Li2Se (antifluorite): Poisson's ratio as controlled by biaxial strain in the (001) plane

Using PBEsol in Quantum ESPRESSO, the biaxial strain in the (001) plane was adjusted from run to run to bring the Poisson's ratio of Li2Se (antifluorite) to 0.183, within 0.001. The available settings are limited to 0, +0.5, +1 and +1.5 %.

Starting at +0.5 %, the value obtained is 0.191. Being too high, the first result leaves the direction open. A second run at 0 % returns 0.196. On a straight-line estimate the target falls at about +1.30 %, so the next run is at the nearest setting, +1.5 %. It gives 0.183. This is within the tolerance of the target, so the search ends here.